This report covers a search for the biaxial strain in the (0001) plane that gives TcN (NiAs type) a Fermi velocity of 6.0 ×10⁵ m/s within 0.1 ×10⁵ m/s, based on PBE calculations in Quantum ESPRESSO 7.5. The search is confined to -1.2, 0, +1.2 and +2.4 %, since runs are possible at these settings only.

Starting at 0 %, the result is 5.4 ×10⁵ m/s. Too low. With one point the trend is unknown, so +1.2 % is tried next, giving 5.3 ×10⁵ m/s. Moving the other way, to -1.2 %, gives 6.0 ×10⁵ m/s. The search ends here, since the result is close enough to the target. Total: three runs.